A minimum direct gap of 1.937 eV, within 0.010 eV, is targeted for GaN (wurtzite) by varying the biaxial strain in the (10-10) plane. All runs were made in VASP with PBEsol. Only a fixed set of settings can be used for the runs, namely -2, -1, 0, +1 and +2 %.

At 0 %, a value of 1.901 eV is obtained. The value is below the target. Since a single run does not show which way to go, a second one was made at +2 %, giving 1.562 eV. The direction was wrong. At -2 %, on the other side, 2.024 eV is obtained. A straight line through the last two runs reaches the target at about -1.2 %. The nearest available setting is -1 %, which gives 1.968 eV. The closest result is 1.968 eV, obtained with -1 %, and it is still outside the tolerance. The target of 1.937 eV lies between the results for -1 % and 0 %, which are neighbouring settings, so no further setting can be tried. Linear interpolation gives about -0.5 % as the point where the target would be reached.